The share of Si replaced by Sn at which Si5GeN8 (Pm) attains a given lattice parameter b

The question is at which share of Si replaced by Sn the lattice parameter b of Si5GeN8 (Pm) reaches 3.165 Å, within 0.020 Å. Calculations with PET-OMAD-S in UPET 0.3.1 answer it. Runs could be performed at 0, 20, 60, 80 and 100 % and at no other settings.

At 100 %, the first run yields 3.368 Å. The first run, at the extreme end of the available settings, gives a value above the target, so only the settings on one side remain. The next is 60 %, which gives 3.177 Å. The search thus ends after two runs, the target of 3.165 Å being met within the tolerance.